### Tuning the pressure to reach a chosen volume per atom in SrTi2PbO6 (P4/mmm)

Take SrTi2PbO6 (P4/mmm). We change its pressure until the volume per atom is 12.0 Å³, within 0.1 Å³. The calculations are PBE, done in VASP. There are runs at 0, 5, 10 and 20 GPa. Those are the only settings we can use.

We start at 0 GPa. The result is 12.4 Å³. The value came out too high. What we know is that pressure lowers the volume per atom. So 10 GPa is the sensible next step. It gives 11.7 Å³. From a straight line through the last two runs, the target sits at roughly 5.7 GPa. Running at 5 GPa, the closest option, gives 12.0 Å³. This is close enough to 12.0 Å³. We are done, after three runs.

Here are all the runs from above, in the order they were made.

```
pressure (GPa)  volume per atom (Å³)
0                               12.4
10                              11.7
5                               12.0
```